## Locating a target Young's modulus within crystals of space group P-3m1

Objective: identify which of 11 crystals of space group P-3m1 has a Young's modulus of 215 GPa, within 20 GPa. The Young's modulus is calculated for one candidate at a time with PBEsol in the unnamed code.

Table: volume per atom of each candidate, taken from earlier calculations.

```
candidate	volume per atom (Å³)
AgAuPd2Sn2	17.60
Ta2NbP3	15.78
AlWN2	9.16
ScGa2InO6	11.25
AlCu2Ag	13.72
Rb4VGaF12	17.14
VWN2	9.20
Zr2RuN3	10.87
Ce2ZrS6	21.48
SiC5	7.18
VWC2	9.77
```

Among crystals of space group P-3m1, a larger volume per atom has mostly gone with a lower Young's modulus in earlier results. The next candidate is chosen on this basis.

1. The first candidate is SiC5. Its Young's modulus is 683 GPa.
2. The value is too high. Ta2NbP3, with its larger volume per atom of 15.78 Å³, is calculated next and yields 222 GPa.

This crystal meets the criterion, which concludes the search.